Calculations with PBEsol in the unnamed plane-wave code are used to find out at which biaxial strain in the plane normal to [001] the volume per atom of TlBr (CsCl type) equals 29.17 Å³, within 0.06 Å³. Only the following settings are available for runs: -2.5, -2, -1.5, -1, -0.5, 0, +0.5, +1, +1.5, +2.5 and +3 %.

At 0 %, the starting point, the result is 29.99 Å³. Our current result is too high. We know that stretching a crystal usually gives it more volume, and this tells us to move to -2 %. There the value is 29.33 Å³. The linear estimate from the last two runs is about -2.48 %. The nearest setting we can use is -2.5 %, and it yields 29.17 Å³. Since this is within the tolerance, the search is finished after three runs.

Here is the full list of runs from this exercise, kept in the order of calculation.

| strain (%) | volume per atom (Å³) |
|---|---|
| 0 | 29.99 |
| -2 | 29.33 |
| -2.5 | 29.17 |